Search for a target bulk modulus among crystals that contain carbon

Which of 10 crystals that contain carbon has a bulk modulus of 178.92 GPa, within 6.00 GPa? The bulk modulus is calculated with PET-OMat-S in UPET, one candidate at a time.

The following values of formation energy come from earlier calculations on the candidates.

| candidate | structure | formation energy (eV/atom) |
|---|---|---|
| ZrHf2CN2 | C2 | -1.58 |
| NbAlC2 | P4/mmm | -0.01 |
| Si4SnC5 | R3m | 0.05 |
| Fe2NiC | Cc | 0.06 |
| TiNbC | P3m1 | -0.57 |
| ZrTiWC2 | R3m | -0.60 |
| Ti5MoC6 | C2/m | -0.78 |
| TiMoC | P3m1 | -0.51 |
| In2CS | R3m | 0.25 |
| Si8GeSnC2 | Cm | 0.31 |

Earlier data on crystals that contain carbon show that the bulk modulus is mostly lower where the formation energy is higher. This holds for crystals that contain carbon and directs the search.

1. The search starts with TiMoC, which gives 213.32 GPa.
2. With the value too high, the next candidate is Si4SnC5, with a higher formation energy (0.05 eV/atom). It yields 179.42 GPa.

This crystal meets the target of 178.92 GPa, so the search stops here.